Calculations with PET-MAD-S 1.6 in UPET are used to find the biaxial strain in the (001) plane that brings the volume per atom of AuPtGe7Sn (P1) to 19.072 Å³ within 0.050 Å³. Calculations are available only at the following settings: -4.5, -3, -1.5 and 0 %.

At -3 %, the initial run gives 18.681 Å³. The value so far is too low. Since stretching a crystal usually gives it more volume, the next run uses 0 %, which gives 19.244 Å³.

A linear estimate from the last two runs places the target near -0.9 %. The run is therefore made at -1.5 %, the closest available setting, and gives 18.970 Å³. Although the results for -1.5 % and 0 % enclose the target of 19.072 Å³, neither lies within the tolerance, and no setting between them is available. The closest result is 18.970 Å³, obtained with -1.5 %. A linear estimate puts the required setting at about -0.9 %.